We look for the pressure that brings the bulk modulus of Pb (fcc) to 61.09 GPa, with a tolerance of 1.00 GPa. Each run uses PET-OMAD-S in UPET 0.3.1. Only the settings 0, 1, 2 and 4 GPa are available for runs.

At 0 GPa, the first calculation yields 38.92 GPa. The first value is too low, and the setting behind it already lies at the edge of the range. The remaining candidates all lie on one side, and 2 GPa comes next. It yields 49.17 GPa.

The last two runs, joined by a straight line, suggest about 4.3 GPa. The closest available choice is 4 GPa, and it yields 60.53 GPa. That meets the target within the tolerance. The search ends here, after three runs.